Which of the crystals of space group P4/mmm that contain aluminium has the wanted maximum zone-centre phonon frequency without LO shift

Which of 15 crystals of space group P4/mmm that contain aluminium has a maximum zone-centre phonon frequency without LO shift of 326.6 cm⁻¹, within 10.0 cm⁻¹? The maximum zone-centre phonon frequency without LO shift is calculated for one candidate at a time, with PBEsol in VASP.

The mean nearest-neighbour distance of every candidate is known from earlier calculations. Here they are.

| candidate | mean nearest-neighbour distance (Å) |
|---|---|
| AlMoN2 | 2.0790 |
| AlCo2Ir | 2.5135 |
| Sc3AlCu2 | 2.7931 |
| TaAl3Ni2 | 2.5319 |
| LuAlIn2 | 3.1073 |
| TiAlRu2 | 2.6045 |
| Al2CoMo | 2.5059 |
| Ti2Al5Mo | 2.7378 |
| TiAlC2 | 2.1379 |
| AlRu2Mo | 2.6223 |
| ZnAl7 | 2.8206 |
| Al2CoRh | 2.4927 |
| Ti2Al5Co | 2.6679 |
| Al2TeS | 2.7601 |
| Sc2AlGaN4 | 2.1368 |

Among crystals of space group P4/mmm that contain aluminium, a larger mean nearest-neighbour distance mostly goes with a lower maximum zone-centre phonon frequency without LO shift. Earlier results show this. We use it to pick the next candidate.

1. For TiAlC2, the first candidate, the calculation gives 599.2 cm⁻¹.
2. Too high. We move to a larger mean nearest-neighbour distance and pick Ti2Al5Co (2.6679 Å). The result is 394.1 cm⁻¹.
3. Next comes a linear estimate: a mean nearest-neighbour distance of about 2.8423 Å. That points to ZnAl7, whose mean nearest-neighbour distance is 2.8206 Å. It gives 323.9 cm⁻¹.

This is within the tolerance. It is the crystal we were looking for.